## Finding a target mean nearest-neighbour distance among crystals with the rock-salt structure

Here we have 8 crystals with the rock-salt structure. We want one whose mean nearest-neighbour distance is 2.867 Å, give or take 0.050 Å. The runs use MS2 in VASP, one candidate at a time. We start from the mean atomic mass, which is known for all candidates:

```
candidate  mean atomic mass (u)
SrTe                        108
LaTe                        133
GaN                          42
ScAs                         60
ZrN                          53
BP                           21
YN                           51
RbBr                         83
```

The mean atomic mass helps us here. In earlier results for crystals with the rock-salt structure, crystals with a higher mean atomic mass mostly also had a larger mean nearest-neighbour distance.

Our first choice is GaN. The calculated mean nearest-neighbour distance is 2.103 Å. The result is too low. A crystal with a higher mean atomic mass should help. We choose RbBr, at 83 u, and get 3.470 Å. A linear estimate through the two most recent results gives a mean atomic mass of about 65 u. Of the candidates still available, ScAs lies nearest at 60 u, and its result is 2.734 Å. This search finds no crystal. The results so far suggest a mean atomic mass between 60 u and 83 u. The rule of the search suggests the same. But no candidate left to try lies in that range. Of all results, ScAs came closest, at 2.734 Å.